Calculations with PBEsol in the unnamed plane-wave code were used to find the thickness of a film with (11-20) faces at which CaCu2S2 (P-3m1) has a band gap of 1.215 eV, within 0.006 eV. The calculations are limited to 3.8, 7.7, 11.5 and 15.4 Å.

The starting point was 3.8 Å, which gave 1.519 eV.

The search began at an extreme setting. That run gave a value above the target. All remaining candidates therefore lie on one side. The next run, at 11.5 Å, gives 1.213 eV. This meets the tolerance. In total, the search required two runs.